The aim here is to find, among 10 crystals of two elements, one with a maximum zone-centre phonon frequency without LO shift of 298 cm⁻¹ to within 30 cm⁻¹. Each candidate is calculated in turn using LDA in Quantum ESPRESSO.

The mean nearest-neighbour distance of every candidate is already known from earlier calculations. The table below collects these values.

```
candidate    structure  mean nearest-neighbour distance (Å)
ZrB2            P6/mmm                                 2.04
GaCo         CsCl type                                 2.43
TiN          rock salt                                 2.09
LaY            WC type                                 3.52
MoN            WC type                                 2.15
VN         zinc blende                                 1.88
AlP        zinc blende                                 2.35
SnTe         rock salt                                 3.12
SiC        zinc blende                                 1.87
NbO              Pm-3m                                 2.08
```

Earlier results for crystals of two elements show that those with a larger mean nearest-neighbour distance mostly have a lower maximum zone-centre phonon frequency without LO shift, which helps guide the choice here. First up is VN, which gives 572 cm⁻¹. That is too high, so we turn to a crystal with a larger mean nearest-neighbour distance: GaCo, whose mean nearest-neighbour distance is 2.43 Å. It gives 251 cm⁻¹. From a linear estimate based on the last two results, the target lies at a mean nearest-neighbour distance of about 2.35 Å. Among those left, AlP is nearest (2.35 Å) and gives 441 cm⁻¹. Taken together, the results and the rule behind the search suggest that the wanted crystal has a mean nearest-neighbour distance somewhere between 2.35 Å and 2.43 Å. Among the candidates not yet tried, there is none in that range, and so the search closes without a match. Of everything computed, GaCo's 251 cm⁻¹ came nearest.